The aim is to find the pressure at which CdSe (wurtzite) attains a lattice parameter a of 4.380 Å (tolerance 0.002 Å). Calculations with PBE in CP2K are used to answer this. Only the settings 0, 0.5, 1 and 1.5 GPa are accessible to the calculations.

The first run, at 1 GPa, gives 4.365 Å. At this stage the result is too low. It is known that pressure usually shortens the lattice parameters. The search therefore moves to 0 GPa, where the value is 4.396 Å. A linear estimate from the last two results places the target near 0.52 GPa. At 0.5 GPa, the closest setting available, the value is 4.380 Å. The value is sufficiently close to the target of 4.380 Å, and the search is complete after three runs.